# Screening crystals of space group P-6m2 that contain tungsten for a target formation energy

The question is which of 14 crystals of space group P-6m2 that contain tungsten has a formation energy of 0.230 eV/atom, within 0.040 eV/atom. I calculate the formation energy with PBEsol in VASP, one candidate at a time. For each candidate, the volume per atom is known from earlier calculations:

| candidate | volume per atom (Å³) |
|---|---|
| TiWCS | 12.33 |
| TaWMo2C4 | 12.10 |
| Cr2WN3 | 8.70 |
| Ta2WN3 | 10.46 |
| Ta4Cr3WN8 | 9.71 |
| TiWC2 | 11.76 |
| Re3W | 14.92 |
| VW4C5 | 10.09 |
| NbW4C5 | 10.49 |
| AlW6SiC4 | 12.09 |
| TaW4C5 | 10.50 |
| ZrTiWC | 14.56 |
| TaAlW | 16.55 |
| V2W3C5 | 9.85 |

Among crystals of space group P-6m2 that contain tungsten, a larger volume per atom has mostly gone with a higher formation energy in earlier results, so I chose the next candidate on that basis.

The first calculation, for TaWMo2C4, gives a formation energy of -0.070 eV/atom.

That is too low, so the next candidate should have a larger volume per atom. I chose ZrTiWC, whose volume per atom is 14.56 Å³. It gives -0.222 eV/atom.

The result for ZrTiWC moved away from the target, against the rule of thumb, so volume per atom is not the only factor. I continue the search. Since the result is below the target, I picked a crystal with a larger volume per atom: TaAlW, at 16.55 Å³. It gives 0.217 eV/atom.

That matches the target of 0.230 eV/atom, and the search ends after three runs.